Screening crystals of the WC type for a target density of states near the Fermi level

The aim here is to find which of 8 crystals of the WC type has a density of states near the Fermi level of 0.379 states/eV per atom within 0.010 states/eV per atom, calculating the density of states near the Fermi level with WC in Elk 10.4.9 for one candidate at a time. The calculations start from structures that had already been relaxed with PBEsol.

For every candidate, the table below gives the mean atomic mass, which was known beforehand.

| candidate | mean atomic mass (u) |
|---|---|
| NbP | 61.94 |
| NbN | 53.46 |
| TiTa | 114.41 |
| WP | 107.41 |
| MoN | 54.98 |
| AlP | 28.98 |
| SiC | 20.05 |
| MoP | 63.46 |

Among crystals of the WC type, a higher mean atomic mass has mostly gone along with a higher density of states near the Fermi level in earlier results, which served as a guide in this search.

The search begins with AlP, which gives a density of states near the Fermi level of 0.307 states/eV per atom. As the result falls short of the target, NbN, with a higher mean atomic mass of 53.46 u, is calculated next and gives 0.118 states/eV per atom. That NbN moves the result away from the target shows that the mean atomic mass is not the only factor at work, and the search carries on. Since the result lies below the target, the next candidate has a higher mean atomic mass. It is MoP, at 63.46 u, and it gives 0.385 states/eV per atom. That matches 0.379 states/eV per atom within the tolerance, so this crystal is the one being looked for.